## Crystals that contain lutetium: picking a crystal with the desired density

The question is which of these 11 crystals that contain lutetium has a density of 9.32 g/cm³, within 0.40 g/cm³. The density is calculated with PET-OMAD-S in UPET, one candidate at a time.

Here is the mean atomic mass for all candidates, which was known beforehand.

```
candidate,structure,mean atomic mass (u)
LuPdSb,half-Heusler,134.4
LuInN2,P3m1,79.5
LuHO2,Pmn2_1,52.0
Lu4Se3S,Pm-3m,121.1
Lu4Ag2AuPt,R-3m,163.5
LuN,rock salt,94.5
LuAu,CsCl type,186.0
LuNiSb,half-Heusler,118.5
Lu2Mg9Sc,P-3m1,51.1
Cs3LuBr3Cl3,R3m,92.0
LuNbSiGeO8,I-4m2,41.4
```

In earlier results for crystals that contain lutetium, the mean atomic mass and the density mostly rise together. A higher mean atomic mass therefore points to a higher density, and that guides the choice.

For LuInN2, the first candidate, the result is 8.36 g/cm³. The result is below the target, so I moved to a crystal with a higher mean atomic mass, namely Cs3LuBr3Cl3 at 92.0 u. It gives 3.66 g/cm³. This run on Cs3LuBr3Cl3 did not follow the expected trend, so the mean atomic mass is not the only thing that counts. The search continues. To bring the value up, the next candidate has a higher mean atomic mass: LuAu (186.0 u). The result is 14.55 g/cm³. A linear estimate from the last two points places the target near a mean atomic mass of 140.9 u. The nearest candidate left is LuPdSb (134.4 u), which gives 10.00 g/cm³. From the last two results, the linear estimate is a mean atomic mass of about 126.7 u. Among those left, Lu4Se3S is nearest with 121.1 u. It gives 9.58 g/cm³. That matches the target within the tolerance, so the search stops with this crystal.